### A crystal with a chosen density among crystals of space group Im-3m

The task is to find which of 10 crystals of space group Im-3m has a density of 3.2 g/cm³, within 0.4 g/cm³. The density is calculated for one candidate at a time, with PBE in VASP. Known values of the mean atomic mass for the candidates are these.

| candidate | mean atomic mass (u) |
|---|---|
| Hf3SnS4 | 98 |
| TiGe4 | 68 |
| Hf5C3 | 116 |
| AlPd4 | 91 |
| Al4Ag | 43 |
| TaTl6 | 201 |
| Si4P | 29 |
| Nb4Ga | 88 |
| YAs4 | 78 |
| CsW3 | 171 |

Earlier results cover crystals of space group Im-3m. In them, a higher density usually accompanies a higher mean atomic mass. That trend guides which candidate comes next.

The first candidate is Hf3SnS4. Its density comes out at 9.3 g/cm³. That is too high. The next candidate has a lower mean atomic mass. It is Si4P, with a mean atomic mass of 29 u. It gives 2.8 g/cm³. It matches the target of 3.2 g/cm³. The search stops after two runs.